Locating the number of layers at which In2SeS (P3m1) reaches a target minimum direct gap

Calculations with PBE+D3(BJ) in Quantum ESPRESSO determine at which number of layers the minimum direct gap of In2SeS (P3m1) comes to 0.964 eV within 0.050 eV. The available settings are limited to 1, 2, 3 and 4 layers.

The search begins at 4 layers, which gives 0.835 eV. Since the first run starts from the edge of the range and gives too low a value, the search can only move one way. The run with 3 layers follows and gives 0.970 eV. The search ends at 3 layers, which gives 0.970 eV and thus meets the target.